## Choosing the biaxial strain in the (001) plane that gives K3TaO8 (I-42m) its target mean nearest-neighbour distance

Task: determine the biaxial strain in the (001) plane for which the mean nearest-neighbour distance of K3TaO8 (I-42m) equals 1.8261 Å to within 0.0009 Å, using r2SCAN calculations in the unnamed code. The runs are restricted to -1.5, -0.75, 0, +0.75 and +1.5 %, and no other settings are available.

Starting at 0 %, the calculation gives 1.8384 Å. The current result is too high. Given that stretching a crystal usually moves its atoms apart, -1.5 % is the sensible next choice, and it yields 1.8261 Å. This falls within the tolerance, which ends the search.